Among 9 crystals that contain cadmium, I'm looking for one whose transverse speed of sound comes to 2.08 km/s, within 0.01 km/s. Method: PET-OMat-S in UPET, one candidate per run.

For each candidate, the volume per atom from earlier calculations is as follows.

```
candidate            volume per atom (Å³)
Mg2Cd2Te3S (Pmm2)                    32.4
CdSnAsP (R3m)                        28.1
CdPbAsP (Cc)                         29.5
GaInCdSiAs4 (I-4)                    25.7
CdCuO2 (P-4m2)                       12.4
ZnBeCd3Te4Se (C222)                  30.6
Cd3Ge3B2C2 (P-6m2)                   16.0
Be2Cd3TeS4 (I-4m2)                   22.5
CaZn2CdO4 (Amm2)                     15.5
```

Among crystals that contain cadmium, a larger volume per atom has mostly gone with a lower transverse speed of sound in earlier results, so the search uses that as a guide.

ZnBeCd3Te4Se goes first and comes out at 1.86 km/s.

Too low. Going to a smaller volume per atom, I picked Be2Cd3TeS4 (22.5 Å³), which gives 1.94 km/s.

The result is below the target, so the next candidate should have a smaller volume per atom. Cd3Ge3B2C2 has 16.0 Å³ and comes out at 1.84 km/s.

Against the rule of thumb, Cd3Ge3B2C2 moved away from the target. Volume per atom is a guide, not the whole story. Because the last result is too low, the search moves to a crystal with a smaller volume per atom, namely CdCuO2 (12.4 Å³). The result is 2.08 km/s.

CdCuO2 meets the target of 2.08 km/s with 2.08 km/s, after four runs.